Among 15 crystals of space group P-42m, we look for one with a mean nearest-neighbour distance of 2.17 Å, to within 0.03 Å. Each candidate is calculated in turn with PBE, using VASP 6.6.1. Each candidate's mean atomic mass is known in advance. Here they are.

| candidate | mean atomic mass (u) |
|---|---|
| Li2HgI4 | 103.2 |
| B4BiSbAs2 | 65.5 |
| Al6GaBP8 | 30.6 |
| Al6GaBAs8 | 52.6 |
| Al6GaBSb8 | 76.0 |
| ZrHf2SnO8 | 57.9 |
| GeSnPb6 | 179.3 |
| Cu2AuAsSe4 | 89.4 |
| Si2Ge5Sn | 67.3 |
| Al4SbAsP2 | 45.8 |
| Zr2HfTiSe8 | 86.7 |
| Al6GaBN8 | 22.2 |
| Al2GaInN4 | 36.8 |
| Zn3Sn3As4 | 85.2 |
| Cu2AuAsTe4 | 113.7 |

For crystals of space group P-42m, earlier results suggest that where the mean atomic mass is higher, the mean nearest-neighbour distance is mostly larger as well. That points us toward the next candidate. For Al2GaInN4, the first candidate, the mean nearest-neighbour distance is 1.96 Å. We are below the target, so we move to a higher mean atomic mass and take B4BiSbAs2 (65.5 u). The result is 2.18 Å. With this crystal the target of 2.17 Å is met, and the search ends after two runs.